The question addressed here is at which biaxial strain in the (111) plane the density of ZnTe (zinc blende) equals 5.55 g/cm³ to within 0.01 g/cm³. Calculations with Stillinger-Weber in LAMMPS 22 Jul 2025 are used to answer it. The available runs are restricted to the settings 0, +0.75, +1.5 and +2.25 %.

The initial run is made at +0.75 % and gives 5.60 g/cm³. The last value was too high. Because stretching a crystal usually lowers its density, the search continued at +2.25 %, where the value is 5.51 g/cm³.

The last two results, joined by a straight line, reach the target at roughly +1.58 %. At +1.5 %, the nearest available setting, the result is 5.55 g/cm³. With this result the target of 5.55 g/cm³ is met within the tolerance, and the search ends.